**Adjusting the biaxial strain in the (0001) plane to set the density of AlN (wurtzite)**

In this section, the biaxial strain in the (0001) plane was sought at which the density of AlN (wurtzite) reached 3.240 g/cm³ to within 0.005 g/cm³. The runs were made with AM05 in Quantum ESPRESSO. Calculations could be performed at -0.75, 0, +0.75 and +1.5 %, and at these settings alone.

The search began at +0.75 %, where the value came out at 3.209 g/cm³. The value obtained so far was too low. Since stretching a crystal usually lowers its density, the next run used 0 %, which gave 3.242 g/cm³. With 3.242 g/cm³ at 0 %, the target was met, and no further runs were needed. The search had taken two runs.